The biaxial strain in the (0001) plane at which Si3N4 (P31c) reaches a given band gap

The runs below search for the biaxial strain in the (0001) plane that gives Si3N4 (P31c) a band gap of 6.14 eV, allowing 0.02 eV either way. They were done with HSE06@PBE in GPAW 26.7.0. The geometries were not relaxed with the method used for the values here, but with PBEsol. Calculations exist at -2.25, -1.5, -0.75 and 0 %. Settings in between were not run.

The first setting tried is −0.75 %, and the result is 6.28 eV.

That is too high, but one result alone does not tell which way to move. So the next run is at 0 %, which gives 6.13 eV. This meets the target of 6.14 eV within the tolerance. The search took two runs in total.